Searching among films with (110) faces for a crystal with a prescribed ionisation energy

The aim of this numerical experiment is to find, among 14 films with (110) faces, one whose ionisation energy is 7.02 eV within 0.20 eV. The ionisation energy is calculated with PBE0@PBE in GPAW, one candidate at a time. All calculations start from crystal structures that had been relaxed beforehand with PBE.

The following table lists the band gap of each candidate, as known from earlier calculations.

```
candidate	crystal structure	film	band gap (eV)
SrCa2H2F4(110)	–	10 Å, H at the surface	6.3
CaO(110)	rock salt	3.4 Å	4.4
Rb2BrCl(110)	P4/mmm	11.6 Å	5.8
In3SbAs2(110)	–	13 Å, Sb at the surface	1.3
Cs2GeF6(110)	Fm-3m	9.7 Å	8.9
Mg2SO(110)	P4/mmm	4.9 Å	5.2
Cd2As2O7(110)	C2/m	5.6 Å	4.5
Na2LiGaAs2(110)	Cmce	4.6 Å	2.1
Al3PN2(110)	Cmc2_1	15.1 Å	4.0
GaP(110)	zinc blende	15.6 Å	2.5
KI(110)	CsCl type	12.3 Å	4.7
GaN(110)	zinc blende	9.7 Å	3.3
InAlN2(110)	I-42d	10.1 Å	2.7
SiGeO4(110)	C222_1	15.2 Å	6.6
```

In earlier results for films with (110) faces, those with a larger band gap have mostly shown a higher ionisation energy too, and the selection of candidates relies on this.

The first candidate is CaO(110), for which the ionisation energy comes out as 5.44 eV. Because the last result is too low, we move to SrCa2H2F4(110), whose band gap of 6.3 eV is larger. The calculation yields 7.00 eV. This crystal thus meets the target within the tolerance, which concludes the search after two runs.